Among 8 crystals that contain gallium, I want the one whose minimum direct gap comes to 1.764 eV within 0.050 eV. The minimum direct gap is calculated with PBE+D3(BJ) in CP2K, candidate by candidate. The candidates with their known mean atomic mass:

```json
[
  {"candidate": "GaTlS2 (P-6m2)", "mean atomic mass (u)": 84.6},
  {"candidate": "GaB5P2N4 (Amm2)", "mean atomic mass (u)": 20.1},
  {"candidate": "Ga2S3 (Cc)", "mean atomic mass (u)": 47.1},
  {"candidate": "AlGa2Sb3 (Imm2)", "mean atomic mass (u)": 88.6},
  {"candidate": "AlGa2InAs4 (P-4m2)", "mean atomic mass (u)": 72.6},
  {"candidate": "Ga2InP3 (I-4m2)", "mean atomic mass (u)": 57.9},
  {"candidate": "Al2GaAsP2 (I-4m2)", "mean atomic mass (u)": 43.4},
  {"candidate": "GaP (wurtzite)", "mean atomic mass (u)": 50.3}
]
```

Among crystals that contain gallium, a higher mean atomic mass has mostly gone with a smaller minimum direct gap in earlier results, so I let the mean atomic mass guide my choice. I begin with AlGa2Sb3 and get 0.440 eV. Too low, so next a crystal with a lower mean atomic mass: Al2GaAsP2, at 43.4 u. It gives 1.747 eV. That is the one. I stop here.